## Screening crystals that contain oxygen for a target band gap

Which of these 11 crystals that contain oxygen has a band gap of 2.614 eV, within 0.200 eV? The band gap is calculated with mBEEF in VASP, one candidate at a time.

Here is the mean nearest-neighbour distance for each candidate, taken from earlier calculations.

| candidate | mean nearest-neighbour distance (Å) |
|---|---|
| TaFePb2O6 (P4/mmm) | 2.119 |
| HfSiO4 (I4_1/amd) | 1.699 |
| SnO2 (P4_2/nmc) | 2.035 |
| KNaNb2O6 (R3m) | 2.006 |
| La3YO (Pm-3m) | 2.801 |
| LaVO4 (I4_1/amd) | 1.839 |
| SrRuO3 (I4/mcm) | 2.105 |
| Sr2TiSnO6 (Fm-3m) | 2.137 |
| Na4InBH8Cl2O8 (P-4m2) | 1.367 |
| Li4GeO4 (Cmcm) | 1.835 |
| TaNbBi2O8 (P2) | 1.988 |

Earlier results for crystals that contain oxygen show that those with a larger mean nearest-neighbour distance mostly have a smaller band gap. This helps decide which candidate to try next.

The search begins with SrRuO3, at 0.000 eV. The result is below the target, so the next candidate should have a smaller mean nearest-neighbour distance. HfSiO4, with 1.699 Å, comes out at 5.986 eV. A straight line through the last two results puts the target at a mean nearest-neighbour distance of about 1.928 Å. Of the crystals left, TaNbBi2O8 comes nearest (1.988 Å) and gives 2.583 eV. So this is the crystal we were looking for.